# Finding the biaxial strain in the (0001) plane that gives Ba3Al3SiGe2 (R32) a target volume per atom

We search for the biaxial strain in the (0001) plane that sets the volume per atom of Ba3Al3SiGe2 (R32) to 29.1 Å³ within 0.1 Å³. Each run uses PBE in GPAW 26.7.0. Calculations are available only at 0, +1.5, +3 and +4.5 %.

The first run, at 0 %, gives 28.5 Å³. The result to date is too low. The next step follows from the fact that stretching a crystal usually gives it more volume. Setting +3 % gives 29.7 Å³.

A linear estimate from the last two runs points to about +1.5 %. We run the closest available setting, +1.5 %. This yields 29.1 Å³. With this result inside the tolerance, the search stops.

A complete list of runs, in order of execution, follows.

```
strain (%)  volume per atom (Å³)
0                           28.5
3                           29.7
1.5                         29.1
```